Finding the strain along [110] under uniaxial stress that gives AlPO4 (I-4) a chosen band gap

The band gap of AlPO4 (I-4) is to be brought to 7.522 eV, within 0.006 eV, by a suitable choice of strain along [110] under uniaxial stress. The calculations use HSE06@PBE in GPAW. Before these calculations, the structures were relaxed with PBEsol. For this question the available settings are -1.2, 0, +1.2 and +2.4 %. No other values can be computed.

At -1.2 %, the first run yields 7.592 eV. The first run used a setting at one end of the available range, and its result was too high. Only settings on one side of it remain, so the next run uses +1.2 %, which gives 7.520 eV. This is within the tolerance of the target, so the search ends after two runs. Between the runs, the value would equal 7.522 eV at roughly +1.13 %.